### Screening films that contain aluminium for a target surface energy

Task: find which of 14 films that contain aluminium has a surface energy of 1.500 J/m², within 0.030 J/m². Surface energy calculated one candidate at a time with EAM in LAMMPS.

Earlier calculations give the following mean nearest-neighbour distance for the candidates.

| candidate | crystal structure | film | mean nearest-neighbour distance (Å) |
|---|---|---|---|
| ZrAlCu2(110) | Heusler | 4.4 Å | 2.7449 |
| AlAu4(10-11) | R-3m | 7.7 Å | 2.7498 |
| AlPt(110) | P4/mmm | 9.1 Å | 2.7087 |
| AlAg(11-20) | R-3m | 13.3 Å | 2.7975 |
| AlMo3(010) | Immm | 6.6 Å | 2.7209 |
| Al5Ni2(100) | C2/m | 13.3 Å | 2.5183 |
| Al4Ni3(001) | C2/m | 13.7 Å | 2.3929 |
| Al7Co(010) | C2/m | 5.7 Å | 2.6361 |
| Al6Ag(100) | C2/m | 8.7 Å | 2.7593 |
| Al2Cu2Pt(001) | C2/m | 8.9 Å | 2.5811 |
| TiAl(10-10) | P-3m1 | 5.1 Å | 2.7557 |
| AlAg8(100) | I4/mmm | 4.3 Å | 2.7883 |
| AlCuAg2(11-20) | P3m1 | 5.7 Å | 2.6368 |
| Al2CuAg(11-20) | P-6m2 | 5.7 Å | 2.6261 |

Among films that contain aluminium, those with a larger mean nearest-neighbour distance have mostly had a lower surface energy in earlier results, so the search uses mean nearest-neighbour distance as a guide.

Al2Cu2Pt(001) first. Result 1.694 J/m².

Too high, so the search moves to a larger mean nearest-neighbour distance. AlCuAg2(11-20), with 2.6368 Å, gives 1.208 J/m².

A line through the last two points gives mean nearest-neighbour distance near 2.6033 Å. Al2CuAg(11-20), at 2.6261 Å, is nearest. Result 1.254 J/m².

Result of the search: none. The target was 1.500 J/m², and the results together with the guiding rule narrowed the mean nearest-neighbour distance of the wanted crystal to the range 2.5811 Å to 2.6261 Å. The untried candidates all lie outside it. Of the three runs made, the one for Al2Cu2Pt(001) came nearest, with 1.694 J/m².